The search runs over 12 crystals of space group Fddd. The target formation energy is -2.155 eV/atom, within 0.070 eV/atom. One candidate at a time gets a PBE+U calculation in VASP. First, the known values. Earlier calculations give each candidate's volume per atom, as listed here.

| candidate | volume per atom (Å³) |
|---|---|
| CdNi2P2O8 | 12.1 |
| Cr2Ag4O5 | 13.8 |
| Eu2LuGe3 | 26.1 |
| EuAu2B2 | 17.0 |
| Ca2VTl3O6 | 15.6 |
| Ni2HgP2O8 | 12.4 |
| Li3Ni2AuO4 | 11.7 |
| Mn2CdO4 | 12.5 |
| Li4Mn2O5 | 10.1 |
| V2HgPt2O8 | 14.5 |
| Fe2HgP2O8 | 12.9 |
| Ca2VAg3O6 | 13.2 |

Here is a rule of thumb for crystals of space group Fddd. When the volume per atom is larger, the formation energy is mostly higher, too. Earlier results support this, and we use it to choose.

We calculate Li3Ni2AuO4 first and get -1.242 eV/atom. The result is too high, so the next volume per atom should be smaller. Li4Mn2O5 has 10.1 Å³. It gives -2.141 eV/atom. That is close enough to the target. This crystal is the one, and it took two runs to find.